Which of 14 films with (001) faces that contain oxygen has an electron affinity of 5.196 eV, within 0.200 eV? Each candidate is calculated in turn. The calculations use PBEsol in SIESTA. The geometries were not relaxed in these runs. They had been relaxed with PBE before. Earlier calculations give the band gap of each candidate. The table lists them.

\begin{tabular}{lrrr}
\hline
candidate & crystal structure & film & band gap (eV) \\
\hline
HfO2(001) & Pbca & 5.1 Å & 2.7 \\
Al4GeO8(001) & C2/m & 22.9 Å & 1.8 \\
ZrHfO4(001) & P2\_1 & 5.3 Å & 2.8 \\
MgWO4(001) & P2/c & 7.5 Å & 2.7 \\
MgSiO3(001) & Pnma & 9.7 Å & 3.3 \\
HfSnO4(001) & P2\_1/c & 5.4 Å & 2.2 \\
PbSeO3(001) & P2\_1/m & 19.2 Å & 2.9 \\
Al2Ga2SiO8(001) & C2/m & 7.5 Å & 1.4 \\
SiGeO4(001) & P2\_1/c & 9.4 Å & 2.5 \\
SiO2(001) & P4\_2/mnm & 4.0 Å & 1.7 \\
LuNbO4(001) & P2\_1 & 10.7 Å & 2.8 \\
Li2CO3(001) & C2/c & 5.8 Å & 5.2 \\
ZnWO4(001) & P2/c & 5.0 Å & 3.8 \\
In2MoO6(001) & P4\_2/mnm & 19.3 Å & 0.9 \\
\hline
\end{tabular}

Among films with (001) faces that contain oxygen, a larger band gap mostly goes with a smaller electron affinity. Earlier results show this. The choice of candidate follows from it.

A first calculation for HfSnO4(001) gives 4.510 eV. Too low. The next pick is SiO2(001), whose band gap is smaller, at 1.7 eV. The result is 5.356 eV. This crystal is the one sought. The search ends.